We look for the biaxial strain in the (001) plane at which CrMoN2 (Pmm2) has a mean nearest-neighbour distance of 2.059 Å, within 0.001 Å. The runs use PBEsol in VASP. Admissible settings: -1.5, -1, -0.5 and 0 %. No intermediate values can be computed.

Starting at 0 % gives 2.076 Å. The current result is too high. It is known that stretching a crystal usually moves its atoms apart. The search therefore moves to -1 %, which yields 2.065 Å. From the last two runs, a straight line puts the target near -1.55 %. Taking the closest setting, -1.5 %, gives 2.059 Å. This meets the target 2.059 Å within the tolerance. The search ends, having taken three runs.